Which biaxial strain in the (010) plane gives Zr2NbV2Re (C2/m) a volume per atom of 18.24 Å³, within 0.04 Å³, is the question here, and calculations with PBE in CP2K settle it. We restrict the runs to -3, -1.5, 0, +1.5 and +3 %, and no intermediate settings are computed.

We begin at -1.5 % and obtain 17.62 Å³.

The value so far is too low. Since stretching a crystal usually gives it more volume, the search moves to 0 %, which gives 17.84 Å³.

The linear estimate from the last two runs points to about +2.7 %. We run the nearest available setting, +3 %, and obtain 18.23 Å³.

With this result inside the tolerance, the search concludes.

All of these runs appear in the following table, in the order in which they were carried out.

```json
[
  {"strain (%)": -1.5, "volume per atom (Å³)": 17.62},
  {"strain (%)": 0, "volume per atom (Å³)": 17.84},
  {"strain (%)": 3, "volume per atom (Å³)": 18.23}
]
```